Among 8 crystals that contain silicon, I look for one with a minimum direct gap of 5.88 eV, within 0.06 eV, calculating one candidate at a time with AM05 in VASP. The structures come from an earlier relaxation with PBE, not with the method used here. The mean atomic mass is known for all candidates, as listed below.

| candidate | structure | mean atomic mass (u) |
|---|---|---|
| ZrSi2N4 | Pm | 29.06 |
| MgSiO3 | R-3 | 20.08 |
| SiGe | Pnma | 50.36 |
| Si6GeC5 | P31m | 25.10 |
| Zn4SiSnO8 | P2/m | 38.31 |
| Si2GeS6 | C222 | 35.68 |
| SiGeO4 | P-42_1m | 27.45 |
| Si2GeN4 | R3m | 26.40 |

I let earlier results for crystals that contain silicon guide the choice. In those, the minimum direct gap is mostly smaller where the mean atomic mass is higher. My first calculation is for Si2GeS6 and gives 1.28 eV. Too low, so I move to a lower mean atomic mass. MgSiO3 has 20.08 u and comes out at 5.85 eV. This meets the target 5.88 eV within the tolerance, and the search ends with this crystal.